Here we search 12 crystals that contain tellurium for a shear modulus of 15 GPa, allowing 1 GPa. The calculations use SevenNet-l3i5 in SevenNet 0.13.0 and treat one candidate at a time.

Earlier calculations provide the volume per atom of every candidate, which we collect here.

| candidate | structure | volume per atom (Å³) |
|---|---|---|
| CdHg4Te5 | I-4m2 | 36.85 |
| Cd4TeSeS2 | P3m1 | 29.50 |
| Cd2FeAgTe4 | Cm | 33.68 |
| GeSb2Te2Se2 | R-3m | 27.89 |
| Co2WTeO8 | P2 | 11.46 |
| Hg4TeSe3 | Cmmm | 25.73 |
| Zn2Cd2Te3Se | R3m | 31.26 |
| SnTe2 | Fd-3m | 35.46 |
| Al2GaInTe3Se | Immm | 25.70 |
| MgHg4Te4Se | I-4 | 35.26 |
| Mg6TeSe2S3 | P4/mmm | 20.38 |
| MgTeH2O5 | C2/c | 12.41 |

To choose among the candidates, we use a trend seen in earlier results for crystals that contain tellurium: those with a larger volume per atom mostly show a lower shear modulus. For MgHg4Te4Se, the first crystal we calculate, the shear modulus is 12 GPa. That lies below the target, so we look for a smaller volume per atom. The choice is Cd2FeAgTe4, whose volume per atom is 33.68 Å³, and the result is 10 GPa. For Cd2FeAgTe4, the value went the wrong way, contrary to the rule of thumb. The volume per atom evidently does not decide everything, and the search goes on. Since the value is too low, the next candidate should have a smaller volume per atom. We take Zn2Cd2Te3Se, with 31.26 Å³, which gives 15 GPa. That matches the target of 15 GPa, so this is the crystal we wanted, and the search is complete after three runs.